## Searching crystals with the wurtzite structure for a chosen band gap

We are looking for a crystal with a band gap of 2.3 eV, within 0.2 eV, among 15 crystals with the wurtzite structure. The band gap of each candidate is calculated with PBE in PySCF, one by one. Before these calculations, the structures had been relaxed with PBEsol.

Each candidate's mean atomic mass is known in advance, as the table shows:

| candidate | mean atomic mass (u) |
|---|---|
| GaN | 41.9 |
| InAs | 94.9 |
| BN | 12.4 |
| InP | 72.9 |
| CdS | 72.2 |
| InN | 64.4 |
| BP | 20.9 |
| GeSn | 95.7 |
| GaP | 50.3 |
| ZnSe | 72.2 |
| ZnS | 48.7 |
| AlN | 20.5 |
| CdTe | 120.0 |
| ZnTe | 96.5 |
| ZnO | 40.7 |

Past results for crystals with the wurtzite structure point the way, since a higher mean atomic mass in these crystals has mostly come with a smaller band gap.

CdTe goes first, and its band gap comes out at 0.9 eV. That is too low, so the next pick has a lower mean atomic mass: InAs, at 94.9 u. It gives 0.0 eV. Contrary to the rule of thumb, InAs takes us further from the target. The mean atomic mass is clearly not the whole story, but the search continues. Since the value falls short, we look for a lower mean atomic mass and choose ZnS, with 48.7 u. Its result is 2.2 eV. This crystal fits the target of 2.3 eV, and the search ends here.